Among 11 crystals of space group P3m1 that contain sulfur, we look for one with a band gap of 2.249 eV, within 0.090 eV. The band gap is calculated with LDA using GPAW, for one candidate after another. For each candidate, the mean nearest-neighbour distance is known from earlier calculations:

| candidate | mean nearest-neighbour distance (Å) |
|---|---|
| MgZn2S3 | 2.31 |
| Zn3BeSeS3 | 2.23 |
| Ga2SeS | 2.39 |
| Mg3TeS2 | 2.47 |
| ZnSiCS | 2.02 |
| Zr2Te2SeS | 2.69 |
| Cd4TeS3 | 2.52 |
| MgZnSeS | 2.39 |
| SnPbCS | 2.38 |
| Cd4TeSeS2 | 2.55 |
| Re2Te2SeS | 2.51 |

The choice is guided by earlier results for crystals of space group P3m1 that contain sulfur. In these, a larger mean nearest-neighbour distance mostly comes with a smaller band gap.

First we calculate Zn3BeSeS3 and obtain 2.435 eV.

This is above the target. A larger mean nearest-neighbour distance should help. MgZn2S3 has a mean nearest-neighbour distance of 2.31 Å, and its result is 2.306 eV.

That is close enough to 2.249 eV, and the search ends with this crystal.